This search seeks the shear strain between [010] and [001] at which the effective hole mass of ZnCd2Te2Se (Imm2) equals 0.134 mₑ within 0.002 mₑ, computed with LDA in VASP 6.6.1. Calculations are available only at 0, +2.25, +4.5 and +6.75 %.

A first calculation at +2.25 % yields 0.138 mₑ. A second point is needed, as the value is too high and its trend unknown. At 0 %, it is 0.134 mₑ. This is within tolerance of the target, and no further runs are needed.